A transverse speed of sound of 3.19 km/s, to within 0.07 km/s, is sought among 9 crystals of space group Pmmm. One candidate at a time is calculated with MACE-MPA-0 in MACE. Known values of the mean atomic mass are given for all candidates in the following table.

<table>
<tr><th>candidate</th><th>mean atomic mass (u)</th></tr>
<tr><td>Y2InN3</td><td>55.8</td></tr>
<tr><td>NbCoAgRh</td><td>90.7</td></tr>
<tr><td>Fe3Co4Pd5</td><td>77.9</td></tr>
<tr><td>AlCo2Rh</td><td>61.9</td></tr>
<tr><td>ZrHfSiSnO8</td><td>45.4</td></tr>
<tr><td>Ta2AuPd</td><td>166.3</td></tr>
<tr><td>Sc2ZrAs2Se2</td><td>69.8</td></tr>
<tr><td>Hf3VN4</td><td>80.3</td></tr>
<tr><td>Hf4AlGaPt2</td><td>150.1</td></tr>
</table>

The choice is guided by earlier results for crystals of space group Pmmm, in which the transverse speed of sound is mostly lower where the mean atomic mass is higher.

The first candidate is ZrHfSiSnO8, and its transverse speed of sound comes out as 3.80 km/s.

Since the result is too high, a higher mean atomic mass is required. The candidate Hf3VN4 (80.3 u) gives 3.18 km/s.

The target, 3.19 km/s, is met by this crystal, which is therefore the one sought.